# Search for the strain along [100] under uniaxial stress that gives Nb2AsP (Imm2) a target transverse strain

For Nb2AsP (Imm2), the strain along [100] under uniaxial stress is varied until the transverse strain equals -0.16 % within 0.03 %. All runs use MACE-MPA-0 in MACE. The available settings are limited to -1, -0.5, +0.5 and +1 %.

First, -1 % is tried, giving 0.30 %. So far the result is too high. It is known that a crystal that is stretched in one direction usually shrinks across it. The next setting was therefore +0.5 %, which gave -0.15 %. The target of -0.16 % is met within the tolerance. The search is complete after two runs.